This section follows a search among 11 crystals of four elements for a band gap of 1.036 eV, within 0.200 eV, in which the candidates are calculated one at a time with revPBE in GPAW. All structures had first been relaxed with PBEsol, and the present calculations were carried out on these relaxed structures.

The table below lists the mean atomic mass, already known, for each of the candidates.

```
candidate           mean atomic mass (u)
NbCr2AlSe6 (R3)                     69.8
Sr2VSbO6 (P4/mmm)                   44.4
Cs2MnH3F3 (Fmm2)                    42.3
YAl4GaN6 (Cm)                       29.2
Ba2WTeO8 (I-4)                      59.5
BaTiAl2O6 (P4/mmm)                  33.5
BaSrHf2O6 (R3m)                     67.8
ZrTaWC3 (P3m1)                      82.0
SiGeN2O (P2_1)                      28.9
TiTaNb2Co4 (Amm2)                   81.3
TaW2Mo2C5 (P3m1)                    80.1
```

Earlier results for crystals of four elements show that those with a higher mean atomic mass mostly have a smaller band gap. This guides the choice among the candidates. The search starts with NbCr2AlSe6, and the result is 0.000 eV. This is too low, so a crystal with a lower mean atomic mass comes next: Sr2VSbO6, whose mean atomic mass is 44.4 u. It gives 0.000 eV. As the last result is too low, we move to YAl4GaN6, whose mean atomic mass is lower at 29.2 u, and obtain 2.831 eV. Taking the last two results as lying on a straight line, one expects the target near a mean atomic mass of 38.8 u. We therefore calculate Cs2MnH3F3, whose mean atomic mass of 42.3 u is the closest left, and obtain 1.831 eV. Taken together, the results so far and the rule that guided the search place the wanted crystal at a mean atomic mass between 42.3 u and 44.4 u. None of the candidates not yet computed falls within that interval, so the search ends here without a match. The closest result was that of Cs2MnH3F3, at 1.831 eV.